We want to find, among 9 films that contain lead, one with an electron affinity of 2.79 eV, give or take 0.08 eV. Candidates are calculated one after another with WC in GPAW. The geometries used here come from an earlier relaxation with PBEsol. Earlier calculations give the following band gaps for the candidates.

```
candidate          crystal structure                    film  band gap (eV)
SnPbTe2(11-20)                  R-3m                   4.5 Å          0.915
Mg2PbSe3(001)                      –  9 Å, Mg at the surface          0.304
PbSe(001)                          –  9 Å, Pb at the surface          0.646
Sn2Pb3Te3Se2(010)               Imm2                  12.5 Å          0.529
Sn2PbSe3(001)                      –  9 Å, Sn at the surface          0.233
BaPbH6(11-20)                   R-3m                   3.6 Å          0.940
Pb2SeS(110)                   P4/mmm                  12.0 Å          0.923
Ge2PbSe3(001)                      –  9 Å, Ge at the surface          0.605
PbCl2(100)                      Pnma                   7.5 Å          2.745
```

In earlier work on films that contain lead, the electron affinity has generally been smaller where the band gap is larger, so we pick candidates with that in mind. We start with Pb2SeS(110), which gives 3.48 eV. This is above the target, so we move to a crystal with a larger band gap, namely BaPbH6(11-20) (0.940 eV), which gives 3.45 eV. Since the value is too high, a crystal with a larger band gap comes next. That is PbCl2(100), at 2.745 eV, and it yields 2.68 eV. The search has ended without a match. Going by the results so far and the rule that guided the search, the crystal we are after should have a band gap between 0.940 eV and 2.745 eV, but none of the untried candidates falls in that range. The nearest result was for PbCl2(100), at 2.68 eV.